In this section I look for the strain along [0001] under uniaxial stress that brings the mean nearest-neighbour distance of HfSiC2 (P3m1) to 1.9466 Å, within 0.0006 Å, with calculations done in VASP at the AM05 level. Only the settings -2, -1, 0, +1 and +2 % were available for the runs.

I started with a run at 0 %, which gives 1.9429 Å. It is known that stretching a crystal usually moves its atoms apart. As the current value was too low, this pointed towards +1 %, and that run returned 1.9462 Å. That is within the tolerance, so this run concluded the search.